### Control of the volume per atom of HfTiN (Cmmm) through the strain along [100] under uniaxial stress

This section finds the strain along [100] under uniaxial stress that gives HfTiN (Cmmm) a volume per atom of 13.76 Å³, within 0.01 Å³. All runs used optB88-vdW as implemented in CP2K. Only -1.5, -1, -0.5 and 0 % are available as settings for the runs.

Starting at 0 %, we obtain 13.85 Å³. The current result is too high. Because stretching a crystal usually gives it more volume, the search moved to −0.5 %, which gave 13.81 Å³.

A straight line through the last two runs points to about −1.13 %. The run at −1 %, the nearest setting, gives 13.76 Å³. The target was 13.76 Å³, and this result is within the tolerance. The search ended after three runs.